# Screening crystals of space group Pc by minimum optical phonon frequency

We look for a minimum optical phonon frequency of 180.35 cm⁻¹, within 1.00 cm⁻¹, among 8 crystals of space group Pc. The candidates are calculated one after the other with SevenNet-l3i5, run in SevenNet 0.13.0.

Earlier calculations provide a useful starting point. The table lists the mean nearest-neighbour distance of every candidate.

| candidate | mean nearest-neighbour distance (Å) |
|---|---|
| ZrSnS4 | 2.5902 |
| TiWO4 | 1.9671 |
| HfWO4 | 2.0764 |
| ZrWO4 | 2.0871 |
| ScTaO4 | 1.9924 |
| Na2CaZrS4 | 2.6252 |
| HfGeO4 | 1.8854 |
| Mg2SiGeN4 | 1.8718 |

In earlier results for crystals of space group Pc, crystals with a larger mean nearest-neighbour distance mostly show a lower minimum optical phonon frequency. The choice of candidate follows this trend.

The search opens with ZrSnS4, whose minimum optical phonon frequency turns out to be 49.35 cm⁻¹.

Too low. To bring the value up, we move to a smaller mean nearest-neighbour distance. The next candidate is Mg2SiGeN4 with 1.8718 Å, and it gives 180.11 cm⁻¹.

This is within the tolerance of the target, so this crystal is the one we were looking for.